**Crystals of space group P-4m2: selection by elastic constant C33**

Among 10 crystals of space group P-4m2, one is sought whose elastic constant C33 equals 63.55 GPa within 8.00 GPa. Each candidate is calculated in turn with PET-MAD-S 1.6 in UPET.

The following table summarizes the mean nearest-neighbour distance of the candidates, as obtained in earlier calculations.

```
candidate,mean nearest-neighbour distance (Å)
RbInPbP2,2.923
Co2NCl,1.936
Y2CuAuSb4,2.942
GePb3,2.830
GaInBiAs,2.634
Sr2CdSe2F2,2.567
AlBN2,1.693
Ga3AgAs2Te2,2.557
Nb2CuAuSi4,2.577
CsTiCuN2,2.234
```

Earlier results for crystals of space group P-4m2 indicate that the mean nearest-neighbour distance and the elastic constant C33 mostly move in opposite directions. Candidates with a larger mean nearest-neighbour distance are therefore expected to have a lower elastic constant C33.

The first calculation is made for GePb3 and yields 50.69 GPa. This is too low, so the next candidate should have a smaller mean nearest-neighbour distance: Nb2CuAuSi4, with 2.577 Å. It gives 218.34 GPa. The result lies above the target, so the search turns to GaInBiAs, whose mean nearest-neighbour distance of 2.634 Å is larger. Its calculated value is 68.50 GPa. This is close enough to the target of 63.55 GPa, and the search among the crystals ends here.